# WMo3Se2S6 (Imm2): adjusting the pressure to reach a given density

In this exercise we ask at which pressure the density of WMo3Se2S6 (Imm2) reaches 6.308 g/cm³, within 0.020 g/cm³. We answer the question with rev-vdW-DF2 calculations in VASP 6.6.1. The calculations in this exercise can only be run at the following settings: 0, 0.5, 1 and 2 GPa.

The first calculation, at 0 GPa, yields 6.129 g/cm³. Since the value is too low and pressure raises the density, there is no need to test settings on the other side. The next run, at 1 GPa, produces 6.261 g/cm³. The result improved but did not reach the target, so we continue to 2 GPa, where the calculation gives 6.369 g/cm³. The search ends without a match. The neighbouring settings 1 GPa and 2 GPa give results on either side of the target of 6.308 g/cm³, but neither falls within the tolerance. The closer of the two is 1 GPa, with 6.261 g/cm³, and a straight line between the two results would reach the target at about 1.44 GPa.